Target: a density of 16.27 g/cm³, with a tolerance of 0.40 g/cm³. Candidates: 8 crystals of two elements. Each is calculated in turn with LDA in Quantum ESPRESSO.

Here are the candidates with their known mean atomic masses:

| candidate | mean atomic mass (u) |
|---|---|
| LaSn3 (Cu3Au type) | 123.8 |
| AgBr (rock salt) | 93.9 |
| V2C (Fd-3m) | 38.0 |
| Ta2N (R-3m) | 125.3 |
| HfAu2 (I4/mmm) | 190.8 |
| Al7Pt3 (Im-3m) | 77.4 |
| AgI (rock salt) | 117.4 |
| InSb (zinc blende) | 118.3 |

Among crystals of two elements, a higher mean atomic mass has mostly gone with a higher density in earlier results, and this guides which candidate we try.

1. The calculation for InSb, our first candidate, gives a density of 5.86 g/cm³.
2. Because the result is too low, HfAu2 is calculated next. Its mean atomic mass of 190.8 u is higher, and it yields 18.16 g/cm³.
3. The value is above the target. A lower mean atomic mass is therefore sought, and Ta2N (125.3 u) is calculated next, giving 16.15 g/cm³.

That matches the target within the tolerance. This crystal is the one we were looking for.